## Searching films that contain sulfur for a target electron affinity

The question here is which of the 10 films that contain sulfur comes to an electron affinity of 3.106 eV, to within 0.080 eV. Calculations are done one candidate at a time, with r2SCAN in VASP.

For each candidate, the band gap is already known from earlier calculations and is given here.

```
candidate        crystal structure    film  band gap (eV)
NaBiS2(11-20)                 R-3m  16.3 Å            1.9
ZnGa2S4(101)                 I-42m   4.7 Å            2.6
CdPbTeS(11-20)                 R3m   4.2 Å            2.0
Hg5Te2S3(11-20)                R3m   6.6 Å            1.3
CuInS2(110)                  I-42d   7.8 Å            1.0
Cd5Se2S3(100)                I-4m2   4.2 Å            2.3
Cd4HgS5(11-20)                 R3m   8.3 Å            1.8
SrS(110)                 rock salt   8.5 Å            2.8
KYS2(11-20)                   R-3m  10.1 Å            2.4
ZnCd2S3(100)                    C2   6.0 Å            2.4
```

Earlier work on films that contain sulfur suggests that their band gaps and electron affinities mostly move in opposite directions, a larger band gap going with a smaller electron affinity. That guided the selection here. Starting with KYS2(11-20), the calculated electron affinity is 2.228 eV. As the result falls short of the target, the next candidate has a smaller band gap. NaBiS2(11-20) (1.9 eV) yields 3.054 eV. The result lies within the tolerance, which makes this the crystal being looked for.